## A screen of crystals of space group P31c that contain oxygen for a chosen formation energy

Which of 11 crystals of space group P31c that contain oxygen has a formation energy of -2.556 eV/atom, within 0.040 eV/atom? To answer this, we run PBE+U calculations in VASP, one candidate at a time.

The table below lists the known mean atomic mass of each candidate.

```
candidate,mean atomic mass (u)
Na2Mn3SbO8,32.9
RbFeSnO4,46.3
NiBi3O6,78.2
MnBi3O6,77.8
Li2V3ZnO8,25.7
KFeGeO4,33.1
Li2MgV3O8,22.8
V3Zn2O8,31.7
Li2Mn3SbO8,30.6
Li2V3MnO8,25.0
Mn3Cu2BiO8,44.9
```

Earlier results for crystals of space group P31c that contain oxygen show that those with a higher mean atomic mass mostly have a higher formation energy. I use this to guide the choice.

The search opens with V3Zn2O8, which gives -2.249 eV/atom. This is above the target, so we pick a crystal with a lower mean atomic mass next: Li2MgV3O8, with a mean atomic mass of 22.8 u. It gives -2.583 eV/atom. The search stops here, after two runs, because this crystal meets the target closely enough.